The aim is to find the pressure that gives Zn2TeS (P3m1) a mean nearest-neighbour distance of 2.432 Å, to within 0.001 Å. Runs with Stillinger-Weber in LAMMPS settle the question. Runs are available only at the following settings: 0, 0.5, 1 and 1.5 GPa.

The search starts at 0.5 GPa, which gives 2.436 Å. Going to 1.5 GPa is the natural next step, because the value is too high and pressure usually brings the atoms closer together. The run at 1.5 GPa gives 2.427 Å.

The last two runs, joined by a straight line, give an estimate of about 0.94 GPa. The next run therefore goes to 1 GPa, the nearest available setting, giving 2.432 Å. That is within the tolerance of the target, so the search ends after three runs in total.

For reference, here are all the runs described above, in the order they were carried out.

| pressure (GPa) | mean nearest-neighbour distance (Å) |
|---|---|
| 0.5 | 2.436 |
| 1.5 | 2.427 |
| 1 | 2.432 |